Search over biaxial strain in the (001) plane for a given minimum direct gap of Ba2SnO4 (I4/mmm)

The aim of this series of runs is to find the biaxial strain in the (001) plane at which the minimum direct gap of Ba2SnO4 (I4/mmm) reaches 4.758 eV, within 0.010 eV. Each run is an HSE06 calculation in the unnamed code. The crystal structures used here had already been relaxed with r2SCAN before these calculations were run. Runs can be carried out at -1.6, -0.8, 0, +0.8 and +1.6 % and at no other settings.

Starting at −1.6 %, the value obtained is 4.841 eV. The search began at one end of the settings, where the result turned out too high. Only one direction was left open after that, and the following run, at −0.8 %, gave 4.781 eV. The previous step was in the right direction but too small. A run further on, at 0 %, returns 4.724 eV. Between the neighbouring settings −0.8 % and 0 % the result passes the target of 4.758 eV, but neither of them lands within the tolerance, and no setting satisfies the search. The nearest result belongs to −0.8 %, with 4.781 eV. Interpolating linearly between the two gives an estimate of about −0.48 %.